The question here is which of 9 films with (001) faces has an electron affinity of 3.903 eV, to within 0.100 eV. I calculated the electron affinity of the candidates one after another with HSE06, using VASP 6.6.1. I took the crystal structures from earlier relaxations performed with r2SCAN. The band gap of every candidate is known from earlier calculations and is given in the following table.

| candidate | crystal structure | film | band gap (eV) |
|---|---|---|---|
| NaI(001) | rock salt | 12.8 Å | 4.8 |
| NaIO4(001) | I4_1/a | 5.9 Å | 4.4 |
| CdSb(001) | Pbca | 8.5 Å | 1.4 |
| ThGeO4(001) | I4_1/a | 14.3 Å | 5.6 |
| TaVO5(001) | P2_1/m | 12.4 Å | 1.9 |
| ScNbO4(001) | P2/c | 10.1 Å | 4.6 |
| PbSe(001) | rock salt | 6.2 Å | 1.9 |
| GaInS3(001) | C2/m | 14.0 Å | 0.8 |
| CaC2(001) | I4/mmm | 9.5 Å | 3.1 |

For films with (001) faces, previous results indicate that the electron affinity is mostly smaller when the band gap is larger. This guided my selection.

1. I started the search with GaInS3(001), whose electron affinity came out as 5.468 eV.
2. This is too high, so I turned to a crystal with a larger band gap: CaC2(001), whose band gap is 3.1 eV. It gave 3.863 eV.

With this result inside the tolerance, I identified this crystal as the one sought.